Here the question is which crystal among 11 crystals that contain bromine reaches a band gap of 5.567 eV, within 0.200 eV. We calculate the band gap candidate by candidate with r2SCAN+D3(BJ) in GPAW. The structures entering these calculations come from an earlier relaxation with PBEsol. For each candidate we already know the mean atomic mass, as listed below.

| candidate | structure | mean atomic mass (u) |
|---|---|---|
| CsRbBr2 | P4/mmm | 94.5 |
| Cu5Br4F | I4/mmm | 65.6 |
| RbBr | rock salt | 82.7 |
| K2BrF | P4/mmm | 44.3 |
| Ag5Br4F | I4/mmm | 87.8 |
| CuBr | zinc blende | 71.7 |
| Cs2Ge2Br3Cl3 | Cm | 75.7 |
| Cs2Ag2Br3Cl3 | Fmm2 | 82.8 |
| Au5Br4F | I4/mmm | 132.3 |
| KBr | rock salt | 59.5 |
| Na3BrCl2 | I4/mmm | 36.6 |

Earlier results for crystals that contain bromine show that those with a higher mean atomic mass mostly have a smaller band gap, and we use this to guide the choice of candidates.

As a first candidate we take Ag5Br4F, which gives 0.545 eV. Since we are below the target, the next candidate should have a lower mean atomic mass. We choose Na3BrCl2, whose mean atomic mass is 36.6 u, and get 5.515 eV. The search among the crystals is complete, since this one meets the target of 5.567 eV.